At what pressure does the volume per atom of AlB3P2N2 (P3m1) come to 10.042 Å³, within 0.004 Å³? To answer this, we ran calculations with GFN1-xTB in tblite 0.8.0 at a sequence of settings. The set of settings we were able to run comprises 0, 0.5, 1 and 1.5 GPa and nothing else.

Our starting point was 0 GPa, where the calculation gave 10.098 Å³.

Since pressure lowers the volume per atom, and the value found so far was too high, the search shifted to 0.5 GPa, where the result was 10.071 Å³.

From a linear estimate based on the last two runs we expected the target at about 1.04 GPa, so we ran at 1 GPa, the closest setting available, and obtained 10.043 Å³.

Since this is within the tolerance, the search was complete.